### Tuning the maximum zone-centre phonon frequency without LO shift of RbBr (rock salt) through the biaxial strain in the (110) plane

Using PBE in Quantum ESPRESSO 7.5, we look for the biaxial strain in the (110) plane that brings the maximum zone-centre phonon frequency without LO shift of RbBr (rock salt) to 75.53 cm⁻¹, within 0.30 cm⁻¹. What we have to work with is a fixed set of settings, namely -1.5, 0, +1.5 and +3 %.

Beginning at 0 %, the result is 76.43 cm⁻¹. That is too high, and from a single run we can't tell which way to move, so the second run goes at +1.5 %. It gives 76.34 cm⁻¹. The last step helped but fell short, so the next run is at +3 %, further along. It gives 75.67 cm⁻¹. That is close enough, and with three runs made the search is finished.

Here are all of those runs again, listed in the order we did them.

\begin{tabular}{lr}
\hline
strain (\%) & max. phonon at Γ, no LO shift (cm⁻¹) \\
\hline
0 & 76.43 \\
1.5 & 76.34 \\
3 & 75.67 \\
\hline
\end{tabular}